# Si3Ge3N8 (R3): finding the biaxial strain in the (0001) plane that gives a chosen birefringence

I looked for the biaxial strain in the (0001) plane at which Si3Ge3N8 (R3) has a birefringence of 0.0258, allowing 0.0030 either way, and used PBEsol in Quantum ESPRESSO 7.5 for every run. Runs can be done at -1.5, -0.75, 0, +0.75 and +1.5 % and at no other setting.

I started at 0 %, which gave 0.0112. The result lies below the target, but one run says nothing about the direction, so I added a run at +1.5 %. That gave -0.0153.

The last two runs put the target at about -0.83 % on a straight line. At -0.75 %, the nearest available setting, I got 0.0240. Since this lies within the tolerance, no further runs were needed. The search took three runs in total.